Task: find the biaxial strain in the (001) plane at which the mean nearest-neighbour distance of WMo (Cmmm) reaches 2.7210 Å, within 0.0080 Å. Calculations with EAM in LAMMPS answer this. Runs are possible only at -4.5, -3, -1.5 and 0 %.

Starting at 0 % yields 2.7391 Å. Because stretching a crystal usually moves its atoms apart, a value that is too high calls for a move toward −3 %. There the result is 2.6570 Å. The target lies between the results at −3 % and 0 %. So −1.5 %, between them, comes next. It gives 2.6980 Å. The search ends without a match. Between the neighbouring settings −1.5 % and 0 % the target of 2.7210 Å is crossed, yet both results miss the tolerance. 0 % comes closest, at 2.7391 Å. Linear interpolation puts the target near −0.7 %.